### Searching crystals of space group R3m for a target band gap

Which of 12 crystals of space group R3m has a band gap of 1.047 eV, within 0.100 eV? We calculated the band gap with G0W0@PBE in VASP, one candidate at a time. Before these calculations, the structures were relaxed with PBEsol. The known mean atomic mass of every candidate is listed below.

| candidate | mean atomic mass (u) |
|---|---|
| PbTiO3 | 61 |
| Ga2CS | 46 |
| NaSbTeSe | 88 |
| InBN2 | 38 |
| Na2Li2TeSe | 44 |
| InAlSb2 | 96 |
| Ga2O3 | 37 |
| LiAlS2 | 25 |
| Al5As3P2 | 42 |
| Tl3SbS3 | 119 |
| KHO | 19 |
| CuTeCN | 54 |

Earlier results for crystals of space group R3m show that those with a higher mean atomic mass mostly have a smaller band gap. We used this to guide the choice. For Ga2CS, the first candidate, the band gap is 1.455 eV. The value is too high. The next candidate, CuTeCN, has a higher mean atomic mass of 54 u and gives 2.323 eV. With CuTeCN, the value moved away from the target. The mean atomic mass is therefore not all that matters, and we continued the search. To lower the result, we chose NaSbTeSe, whose mean atomic mass is higher (88 u). This gives 1.327 eV. A straight line through the last two results points to a mean atomic mass near 98 u. The nearest candidate left is InAlSb2 (96 u), and it gives 1.073 eV. It is therefore the crystal we were looking for. The search took four runs.